The aim here is to find the pressure at which the volume per atom of TiMoN2 (P6_3/mmc) reaches 9.896 Å³, within 0.030 Å³. The calculations use SevenNet-l3i5 in SevenNet 0.13.0. Only the settings 0, 4, 8, 12 and 16 GPa were available for the calculations.

We start at 0 GPa, which gives 10.054 Å³. The value so far is too high. Since pressure lowers the volume per atom, the next setting should lie on the side that corrects this, so we try 4 GPa, which gives 9.896 Å³. With this result inside the tolerance, we can stop the search.